We search 9 crystals that contain cobalt for a density of states near the Fermi level of 0.638 states/eV per atom, within 0.020 states/eV per atom. One candidate is calculated at a time, with PBE in SIESTA 5.4.2.

For all candidates, the mean atomic mass is known in advance:

```
candidate,structure,mean atomic mass (u)
Co2W,cubic Laves,101
MnCoNiSi,F-43m,50
ZrCoP2,P4/nmm,53
Al2Co,CdI2 type,38
FeCo3Si4,R3,43
HfCo2NiSi4,Pm,58
CoCu3,Cu3Au type,62
CoPd,R-3m,83
FeCo2Pd,P4mm,70
```

The choice follows a trend seen in earlier results for crystals that contain cobalt. When the mean atomic mass is higher, the density of states near the Fermi level is mostly higher too.

1. First candidate: Co2W. Result: 1.663 states/eV per atom.
2. Above the target, so we move to a lower mean atomic mass. FeCo3Si4 has 43 u and gives 0.624 states/eV per atom.

The search is complete. This is the crystal it was looking for.